We seek a crystal with a volume per atom of 22.31 Å³, within 0.60 Å³, among 15 crystals that contain arsenic. Each candidate is calculated in turn with PBEsol, using VASP.

The mean atomic mass of each candidate needs no new calculation. It is given in the table below.

\begin{tabular}{lrr}
\hline
candidate & structure & mean atomic mass (u) \\
\hline
Al5In2Sb2As5 & R3m & 70 \\
CsNa2As & Heusler & 63 \\
Al3Ga2AsP4 & R3m & 42 \\
NiSiAs & half-Heusler & 54 \\
LiCoAs & P4/nmm & 47 \\
Au4Pb2SbAs2P & Cm & 150 \\
GaIn3As4 & P-4m2 & 89 \\
Al8As7P & P3m1 & 48 \\
Al4AsN3 & Cm & 28 \\
BaMoAs2O8 & C2/m & 43 \\
Ga3AlAs4 & P-43m & 67 \\
MgZnSn2As4 & I-4 & 78 \\
Al2In4Sb5As & P3m1 & 100 \\
GaIn5As2N4 & P31m & 71 \\
Ga3InAs2N2 & Pm & 63 \\
\hline
\end{tabular}

Among crystals that contain arsenic, the mean atomic mass and the volume per atom mostly rise together, according to earlier results. The search uses this relation. For the first candidate, GaIn3As4, the volume per atom is 26.83 Å³. Too high a value calls for a lower mean atomic mass. The candidate Ga3AlAs4, with 67 u, is calculated next and gives 22.75 Å³. Ga3AlAs4 meets the target with 22.75 Å³. The search needed two runs.